The share of Cd replaced by Zn needed for a given Poisson's ratio of Cd4Te2SeS (Amm2)

At which share of Cd replaced by Zn does the Poisson's ratio of Cd4Te2SeS (Amm2) reach 0.3017, within 0.0020? Calculations with Stillinger-Weber in LAMMPS answer the question. Calculations are available only at 0, 25, 50, 75 and 100 %.

The search begins at 25 %, which gives 0.2891. The value is too low, and a single run does not tell which direction to take, so a second run follows at 50 %, giving 0.3025. That is close enough to the target of 0.3017, and the search stops here.